# Selection among crystals that contain mercury by Debye temperature

A crystal with a Debye temperature of 243.87 K within 3.00 K is sought among 11 crystals that contain mercury. The calculations, performed one candidate at a time, employ PBEsol in the unnamed plane-wave code. The following table gives the known mean atomic mass for all candidates.

\begin{tabular}{lr}
\hline
candidate & mean atomic mass (u) \\
\hline
ZnHg3Te2SeS (Cm) & 129.2 \\
CaHgSO (P6\_3mc) & 72.2 \\
MgCdHg3Te5 (Imm2) & 137.6 \\
ZnHgS2 (P6\_3mc) & 82.5 \\
HgP4 (P2\_1/c) & 64.9 \\
MgCdHg3Se5 (Imm2) & 113.3 \\
ZnCdHgO3 (C2/m) & 71.1 \\
ZnHgSe2 (Pna2\_1) & 106.0 \\
Mg2Zn2HgSe5 (I-4m2) & 77.5 \\
MgHgS2 (I-42d) & 72.3 \\
Cd3Hg2SeS4 (I-4m2) & 94.6 \\
\hline
\end{tabular}

As earlier results for crystals that contain mercury show, candidates whose mean atomic mass is higher usually have a Debye temperature that is lower. The search is steered by this trend.

1. For the first candidate, ZnHgSe2, the calculation yields 191.75 K.
2. The result being too low, the search proceeds to HgP4, whose mean atomic mass of 64.9 u is lower. It returns 242.75 K.

This crystal is therefore the one sought, and the search ends after two runs.